## Matching a required effective electron mass within a set of crystals of space group Fmm2

I ask which of 11 crystals of space group Fmm2 has an effective electron mass of 0.136 mₑ, within 0.030 mₑ, and calculate the effective electron mass one candidate at a time with r2SCAN in GPAW. The table gives the band gap of every candidate, as obtained in earlier calculations.

| candidate | band gap (eV) |
|---|---|
| Si9Ge2Sn | 0.35 |
| Al2GaInSb2As2 | 0.61 |
| Cs2Tl2Br3Cl3 | 0.86 |
| Rb3NaH4 | 3.06 |
| Cs2TeI3Cl3 | 1.89 |
| Si3GeO8 | 5.56 |
| Na4PC4N3 | 3.58 |
| ZnAg2GeSe2S2 | 0.41 |
| ZrSi3O8 | 5.42 |
| HfSi2SnO8 | 4.16 |
| Si3SnO8 | 4.27 |

In earlier results for crystals of space group Fmm2, candidates with a larger band gap mostly showed a larger effective electron mass. I choose the next candidate accordingly.

1. A first calculation for Cs2Tl2Br3Cl3 yields 0.276 mₑ.
2. The result exceeds the target. I therefore choose ZnAg2GeSe2S2, whose band gap is smaller at 0.41 eV, and obtain 0.108 mₑ.

This crystal is the one sought, as its value is close enough to 0.136 mₑ to meet the tolerance.